At which shear strain between [001] and [010] does the mean nearest-neighbour distance of SiGe3O8 (P2) reach 1.841 Å, to within 0.001 Å? Calculations with PBE in GPAW are used to find out. Runs are possible at 0, +1.5, +3 and +4.5 % and at no other settings.

A first calculation at 0 % yields 1.847 Å. With the first setting already at the limit of the range and its result too high, every remaining candidate lies on one side. Next in line is +3 %, with a result of 1.842 Å. That is close enough to the target to count, and the search ends here.